# Locating the pressure that yields the required lattice parameter a in Sr2TaBiO6 (Amm2)

The aim is to find the pressure at which the lattice parameter a of Sr2TaBiO6 (Amm2) reaches 8.0771 Å, to within 0.0040 Å. This is determined from calculations with PBEsol in Quantum ESPRESSO 7.5. Results can only be obtained for 0, 1.5, 3 and 4.5 GPa.

The initial calculation, at 0 GPa, returns 8.1300 Å. At this stage the result is too high. It is known that pressure usually shortens the lattice parameters, so the search moved to 3 GPa, which gave 8.0763 Å. That is close enough to the target of 8.0771 Å, and the search stops after two runs.